**Selection of crystals of space group C2/m by minimum direct gap**

Among 14 crystals of space group C2/m, one with a minimum direct gap of 3.35 eV, within 0.20 eV, was sought. Candidates were calculated one after another with HSE06, using VASP. All crystals were taken in structures that had already been relaxed with PBE. Each candidate's mean atomic mass had been known before the search and is given here.

```
candidate  mean atomic mass (u)
CsAuBr3                  113.92
Pb5Te4Se                 162.54
AlAuC2N4                  38.00
SiGe3O8                   31.16
YAlSi2O7                  25.82
In2Ge2O7                  44.26
HfSiGe4N8                 43.51
V2Zn2O7                   31.33
Mg3ZnO4                   25.29
Si3GeO8                   23.74
Ti3SiO8                   24.97
Pb5Te2Se3                152.81
TiZnTl2S4                 81.28
Ba2LaTaO6                 69.05
```

Earlier results for crystals of space group C2/m showed that those with a higher mean atomic mass mostly had a smaller minimum direct gap, and this guided the choice of candidates.

V2Zn2O7 was calculated first. Its minimum direct gap was 3.92 eV.

The result was too high, so a crystal with a higher mean atomic mass was taken next: In2Ge2O7, whose mean atomic mass is 44.26 u. It gave 3.47 eV.

The crystal therefore met the requirement, and the search stopped here.